Screening crystals that contain selenium for a chosen value of maximum atomic spin moment

Using PBE in CP2K, we calculate the maximum atomic spin moment of 12 crystals that contain selenium one at a time until one reaches 1.110 μB, within 0.080 μB. Before these calculations, the structures were relaxed with rev-vdW-DF2, which is not the method used for the values themselves. We begin from the densities of states near the Fermi level obtained in earlier calculations, shown for each candidate in the table that follows.

\begin{tabular}{lrr}
\hline
candidate & structure & DOS within 0.2 eV of the Fermi level (states/eV per atom) \\
\hline
VMoSe3S & P3m1 & 0.2 \\
ReSnSe2S2 & P3m1 & 0.4 \\
ZrPtMoSe6 & R3 & 0.9 \\
NbFeTe2Se2 & P2/m & 0.8 \\
ReSnSeS3 & P3m1 & 0.4 \\
Ti2CrSe4S2 & P3m1 & 0.4 \\
NbVSe4 & P-6m2 & 0.6 \\
PdReSe2S2 & P3m1 & 1.0 \\
ReSnSe4 & P-3m1 & 0.5 \\
ZrVSnSe6 & P3m1 & 0.4 \\
VPtSnSe6 & P3m1 & 0.4 \\
FeReSe2S2 & P3m1 & 1.2 \\
\hline
\end{tabular}

To decide which candidate to try, we rely on earlier results for crystals that contain selenium, in which those with a higher density of states near the Fermi level mostly have a smaller maximum atomic spin moment.

ZrVSnSe6 is calculated first, and its maximum atomic spin moment is 1.838 μB.

Since the result is above the target, we turn to a crystal with a higher density of states near the Fermi level, namely ReSnSe4 (0.5 states/eV per atom). It gives 1.090 μB.

This is the crystal we were looking for, so the search ends here after two runs.